We're searching for the thickness of a film with (100) faces that gives SiO2 (rutile) a mean nearest-neighbour distance of 1.749 Å, plus or minus 0.001 Å, by running PBE in the unnamed code at several settings. Runs exist for 6.4, 8.5, 10.6 and 12.7 Å. Those are the only settings we can pick from.

We start at 8.5 Å and get 1.743 Å.
We're below the target, and from one run we can't see which way to go. The next run, at 6.4 Å, gives 1.738 Å.
We moved away from the target, so the next run is on the other side, at 10.6 Å, giving 1.749 Å.
Since this is within the tolerance of the target value, there is no need for another run.